## Finding the biaxial strain in the (111) plane at which Cs (bcc) reaches a target strain normal to the plane

To answer at which biaxial strain in the (111) plane the strain normal to the plane of Cs (bcc) reaches 1.41 % within 0.30 %, runs with PBEsol in VASP 6.6.1 are carried out. Within this work, runs are possible at -3, -1.5, +1.5 and +3 % and at no other settings.

The first run, at +3 %, gives -2.57 %. It is known that a crystal that is stretched in a plane usually gets thinner across it. With the present value too low, the next run therefore uses +1.5 %, which yields -1.43 %. Still short of the target after a step in the right direction, the search goes on to -1.5 %. The result is 1.47 %. The tolerance is satisfied at this point, which concludes the search. Interpolating between the runs gives about -1.44 % as the setting for exactly 1.41 %.